The target is a density of 4.477 g/cm³ for Cs2LiInI6 (P4/mmm), with a tolerance of 0.020 g/cm³. The setting varied is the pressure. Each run uses PBE in SIESTA. Calculations are available only at 0, 0.5, 1 and 2 GPa.

The first run is at 2 GPa. It gives 4.923 g/cm³. A result that is too high calls for a change of setting. The change is chosen because pressure raises the density. 1 GPa is taken next. It yields 4.720 g/cm³. A straight line through the last two runs reaches the target at about −0.20 GPa. The nearest available setting is 0 GPa. It gives 4.471 g/cm³. The result matches the target of 4.477 g/cm³ within the tolerance. No further run is needed.